### Which of the crystals that contain silicon has the wanted minimum direct gap

We search 10 crystals that contain silicon for a minimum direct gap of 4.62 eV, with a tolerance of 0.20 eV. Candidates are calculated one by one using r2SCAN in VASP. All structures had been relaxed beforehand with PBEsol. The following table gives the known mean atomic mass for each candidate.

| candidate | structure | mean atomic mass (u) |
|---|---|---|
| SiSnC2 | P6_3mc | 42.7 |
| TiNiSi | half-Heusler | 44.9 |
| Si5Ge3 | Amm2 | 44.8 |
| SiGeN2O | Cm | 28.9 |
| TiSiO4 | P2_1 | 23.3 |
| Zr2SiGeO8 | P3 | 34.3 |
| Si2Sn | Cm | 58.3 |
| SiO2 | I4/mmm | 20.0 |
| Si5Ge | P3m1 | 35.5 |
| In3Si6N11 | P4bm | 33.4 |

For crystals that contain silicon, earlier results link a higher mean atomic mass to a smaller minimum direct gap in most cases. The choice of candidates follows this rule. We start with SiO2 and obtain a minimum direct gap of 6.03 eV. We need a lower value and therefore a higher mean atomic mass. The next candidate, SiGeN2O (28.9 u), yields 4.53 eV. With this result the target of 4.62 eV is met, and the search among the crystals is complete.